Calculations with GFN1-xTB in tblite 0.8.0 were used to find the strain along [100] under uniaxial stress at which Al2Ga2As3P (Cm) attains a density of 4.170 g/cm³, within 0.004 g/cm³. Results can be obtained at -2, -1, 0, +1 and +2 %, and at no other settings.

At 0 %, the first calculation yielded 4.150 g/cm³. Because stretching a crystal usually lowers its density, a value that is too low indicates on which side the next setting should lie. Accordingly, -2 % was tried, with a result of 4.192 g/cm³. A linear estimate from the last two runs places the target near -1.0 %. The run was made at -1 %, the closest setting available, and gave 4.171 g/cm³. This lies within the tolerance, and the search was ended after three runs.